Selection of a crystal from crystals that contain calcium by its Debye temperature

A crystal with a Debye temperature of 273.3 K, to within 9.0 K, is to be found among 13 crystals that contain calcium. Each candidate is calculated in turn with r2SCAN in VASP.

Listed below, for each candidate, is the mean nearest-neighbour distance as obtained in earlier calculations.

```
candidate         structure  mean nearest-neighbour distance (Å)
Ca3PbF8               Pm-3m                                2.397
Ca3GeO                Pm-3m                                2.553
K5SrCaP3              I-4m2                                3.254
Ca3SiSe                Imma                                2.854
BaCaZr2O6            P4/mmm                                2.237
Ca2SeS               P4/mmm                                2.913
CaF2                   Pnma                                2.318
CsCaF3     cubic perovskite                                2.448
CaTeO4               I4_1/a                                1.930
CaSi2                P4_132                                2.606
CaMg2Bi2              P-3m1                                2.996
CaSnSe2              P4/mmm                                2.992
CaPd2           cubic Laves                                2.872
```

A trend known from earlier results for crystals that contain calcium was used: a larger mean nearest-neighbour distance mostly goes with a lower Debye temperature.

For the first candidate, CaPd2, a value of 291.2 K is found.

Since the value is too high, a candidate with a larger mean nearest-neighbour distance is chosen. Ca2SeS (2.913 Å) gives 387.7 K.

With Ca2SeS, the search moves away from the target, contrary to the rule of thumb. The mean nearest-neighbour distance is therefore not decisive on its own. The search is continued. With the result too high, CaMg2Bi2 is taken next, as its mean nearest-neighbour distance of 2.996 Å is larger. It gives 226.9 K.

The straight line through the two latest results indicates a mean nearest-neighbour distance of about 2.972 Å. Among those left, CaSnSe2, at 2.992 Å, is nearest. It yields 275.4 K.

The target of 273.3 K is matched within the tolerance by this crystal, and the search was closed after four runs.